## Selection from crystals that contain yttrium by band gap

Calculations with vdW-DF-cx in SIESTA were performed for one candidate at a time, to identify which of 9 crystals that contain yttrium has a band gap of 4.45 eV within 0.20 eV.

The formation energy of each candidate, taken from earlier calculations, is listed below.

| candidate | structure | formation energy (eV/atom) |
|---|---|---|
| Y6Tl2SiC | Fm-3m | -0.431 |
| LaYAl2Se6 | R32 | -1.369 |
| LaYAl2S6 | R32 | -1.839 |
| Y2AsPS8 | I-4m2 | -0.996 |
| YAlO3 | R-3c | -3.698 |
| YCBr | C2/m | -1.327 |
| LaYAl2O6 | R32 | -3.664 |
| YPbPTe | P4/mmm | -0.784 |
| Y2H2C | I-4m2 | -0.238 |

Among crystals that contain yttrium, a higher formation energy has mostly gone with a smaller band gap in earlier results, and the selection was made accordingly. For YPbPTe, the first candidate, the calculated band gap is 0.00 eV. The value lies below the target. LaYAl2O6, whose formation energy is lower at -3.664 eV/atom, was calculated next and gives 4.44 eV. With this result within the tolerance, the search is complete. It required two runs.